Runs with PBEsol in ABINIT 10.8.3 are used to locate the thickness of a film with (001) faces at which the band gap of SrS (rock salt) equals 2.29 eV, within 0.01 eV. Before these calculations, each structure was relaxed with LDA. Runs can be set up at 8.9, 11.8, 14.8 and 17.7 Å. Intermediate settings are not possible.

Initial setting 17.7 Å. Result: 2.23 eV.

The starting setting was the end of the available range, and its value was too low. The search can move in one direction only. Next: 11.8 Å, giving 2.29 eV.

The target was 2.29 eV, and this result is within tolerance. Done.